The task is to find the shear strain between [11-20] and [0001] at which RbAu3PI (P3m1) has a mean nearest-neighbour distance of 2.574 Å. A result within 0.001 Å counts. We use PBEsol in VASP. Runs are possible at 0, +1.5, +3 and +4.5 %, and at no other setting.

Run one, at 0 %, gives 2.591 Å. The first run sat at the edge of the available settings. Its result was too high, so every remaining candidate lies on one side. We try +1.5 % and get 2.586 Å.

A linear estimate gives about +5.1 %. We pick +4.5 %, the closest available setting. The run gives 2.574 Å. The search ends here. 2.574 Å at +4.5 % meets the target of 2.574 Å.